### Searching crystals that contain arsenic for a given band gap

We seek, among 11 crystals that contain arsenic, a crystal whose band gap is 1.105 eV, to within 0.070 eV. Candidates are calculated one after another with r2SCAN in GPAW 26.7.0.

The table below lists the mean atomic masses of the candidates, which are already known.

```
candidate          mean atomic mass (u)
In4SbAs2P (Cm)                    95.23
Al5GaSb5As (Pmm2)                 74.03
Al6AsP5 (Cm)                      32.64
Ca3AsI3 (Pm-3m)                   82.27
AlGa2In3As6 (Cm)                  80.03
InAs (Pa-3)                       94.87
Cu2As2O7 (C2/m)                   35.36
Au3AsSe4 (I-42m)                 122.71
Al2Ga2AsP3 (Amm2)                 45.16
Tl2SnAs2S6 (P-3)                  79.06
Ga4Sb3As (Pmm2)                   89.89
```

Among crystals that contain arsenic, a higher mean atomic mass has in earlier results mostly gone together with a smaller band gap. The search draws on this tendency.

The first candidate is AlGa2In3As6. Its band gap comes out as 0.483 eV. The value lies below the target. A lower mean atomic mass is called for, and Al2Ga2AsP3, at 45.16 u, gives 1.710 eV. The next candidate, Al5GaSb5As, has a higher mean atomic mass of 74.03 u, since the last result was too high. It gives 1.065 eV. This meets the target of 1.105 eV within the tolerance. The crystal sought has been found after three runs.